## MoSeS (P-6m2): volume per atom as a function of biaxial strain in the (0001) plane

This entry seeks the biaxial strain in the (0001) plane at which MoSeS (P-6m2) has a volume per atom of 18.519 Å³. A deviation of 0.040 Å³ is accepted. The runs use LDA in VASP 6.6.1. Only the settings -0.75, 0, +0.75 and +1.5 % are available for runs.

The search starts at +1.5 %. The value there is 18.638 Å³.

The value so far is too high. It is known that stretching a crystal usually gives it more volume. The next setting is chosen on the side this points to. That setting is +0.75 %. It gives 18.423 Å³. The results for +0.75 % and +1.5 % straddle 18.519 Å³. The two settings are neighbours, so no setting lies between them. Neither result is close enough. The closest setting is +0.75 %, with a value of 18.423 Å³. The target would be reached at about +1.08 % on a straight line.